## Crystals that contain chlorine: selection by mean nearest-neighbour distance

Calculations with rVV10 in the unnamed code are made for one candidate at a time to find which of 12 crystals that contain chlorine has a mean nearest-neighbour distance of 1.6772 Å to within 0.0500 Å.

Candidates and their known mean atomic masses:

| candidate | structure | mean atomic mass (u) |
|---|---|---|
| MoCl3 | C2/m | 50.6 |
| VCl3 | R-3 | 39.3 |
| Ag2ReCl6 | R-3 | 68.3 |
| Na2ReCl6 | R-3 | 49.4 |
| CdH14C14N2Cl2O | P-1 | 12.0 |
| HCCl2 | P2_1/c | 21.0 |
| SnH20Se2C8Cl4 | P2_1/c | 15.3 |
| FeBrCl | P-3m1 | 57.1 |
| H6C12S4N2Cl2O | P-1 | 14.6 |
| CoCl2 | R-3m | 43.3 |
| ZnIn2P2Cl2 | R3m | 61.1 |
| MnCoBr2Cl2 | C2/m | 57.4 |

In earlier results for crystals that contain chlorine, mean atomic masses and mean nearest-neighbour distances mostly moved in the same direction: a higher mean atomic mass, a larger mean nearest-neighbour distance. This trend guides the selection here. The search begins with CoCl2, for which the result is 2.4547 Å. The value exceeds the target. Next is SnH20Se2C8Cl4, which has a lower mean atomic mass (15.3 u). Result: 1.3488 Å. A straight line through the two latest points meets the target near a mean atomic mass of 23.6 u, so HCCl2 (21.0 u) is chosen. Result: 1.4468 Å. A straight line through the last two results puts the target at a mean atomic mass of about 34.4 u. Of the remaining candidates, VCl3 (39.3 u) is nearest. It gives 2.3932 Å. Search closed without a match. From the results so far and the rule guiding the search, the wanted crystal should have a mean atomic mass between 21.0 u and 39.3 u, yet none of the untried candidates falls in that range. The closest result was that of HCCl2, at 1.4468 Å.